We search 13 crystals that contain oxygen for one with an electronic permittivity of 4.40, within 0.09, and calculate each candidate in turn with r2SCAN+D4 in the unnamed plane-wave code. We relax the crystal structures with r2SCAN before these calculations.

Previous calculations supply the band gap for all candidates. We list them here.

| candidate | band gap (eV) |
|---|---|
| BiBrO (Pnma) | 3.129 |
| SrTe2O6 (Cmcm) | 2.567 |
| Ba2CuAgO3 (Cm) | 1.893 |
| Ba2Cu2O3 (C2/m) | 2.167 |
| AlAgO2 (R-3m) | 1.866 |
| Ga2O3 (R-3c) | 3.556 |
| MgZn4O5 (C2/m) | 2.091 |
| Lu2O3 (C2/m) | 4.386 |
| Al2O3 (C2/m) | 5.576 |
| Ba2Ag2O3 (C2/m) | 2.136 |
| Mg5Zn2O7 (C2/m) | 3.741 |
| AlPO4 (I-4) | 6.500 |
| MgZnO2 (P3m1) | 2.999 |

The choice of candidates follows earlier results for crystals that contain oxygen, in which those with a larger band gap mostly show a lower electronic permittivity.

First comes AlAgO2, with a result of 5.33.

This is too high, so we move to a crystal with a larger band gap: Ga2O3, with 3.556 eV. It gives 4.01.

Fitting a straight line to the last two results gives about 3.057 eV for the band gap. The closest candidate left is MgZnO2 (2.999 eV), which yields 3.74.

The result for MgZnO2 runs against the rule of thumb, so other factors besides the band gap play a part. We need a higher result, so we take MgZn4O5, with a smaller band gap of 2.091 eV. The calculation gives 4.34.

This crystal meets the target of 4.40, so the search ends after four runs.